We looked for a crystal with a lattice parameter a of 5.35 Å, give or take 0.02 Å, among 8 crystals of space group P3 that contain oxygen. Candidates were calculated one by one with rigid-ion Morse in LAMMPS 22 Jul 2025. Here is the mean atomic mass of every candidate, known beforehand:

```
candidate	mean atomic mass (u)
ZrTiSi2O8	26.9
Si3GeO8	23.7
Si2GeSnO8	31.3
Si3SnO8	27.6
Ti2GeSnO8	34.6
ZrSi3O8	25.3
TiSi3O8	21.7
Zr2SiGeO8	34.3
```

Among crystals of space group P3 that contain oxygen, a higher mean atomic mass has mostly gone with a larger lattice parameter a in earlier results, and the search uses that as a guide. We start with Ti2GeSnO8, which gives 5.79 Å. Since that is too high, we pick ZrTiSi2O8, whose mean atomic mass is lower at 26.9 u. Its result is 5.36 Å. The search ends with ZrTiSi2O8, at 5.36 Å, which meets the target of 5.35 Å.